A target Young's modulus among crystals that contain gallium

We search 8 crystals that contain gallium for a Young's modulus of 69.1 GPa within 5.0 GPa, calculating each candidate separately with PET-MAD-S 1.6 in UPET 0.3.1.

The following table lists the formation energy for each candidate, taken from earlier calculations.

```
candidate    structure  formation energy (eV/atom)
Al2GaInSe6          R3                     -0.7202
Al2Ga2SbAs3       Pmm2                     -0.4364
NaAlGa3         P6/mmm                     -0.0112
GaCuTeS             Cc                     -0.5122
Sc3Ga2InN6          C2                     -1.1208
Ga3In2As2N3         C2                     -0.2623
YAl2GaN4         P-42m                     -1.2325
Ga4BiSb3          Pmm2                     -0.1802
```

For crystals that contain gallium, earlier results link a higher formation energy to a lower Young's modulus in most cases, and the choice of the next candidate follows this trend.

For NaAlGa3, the first candidate, the calculation yields 31.6 GPa.

Since the value is too low, we move to a lower formation energy and calculate Ga4BiSb3 (-0.1802 eV/atom), which yields 68.7 GPa.

This crystal meets the target, and the search ends.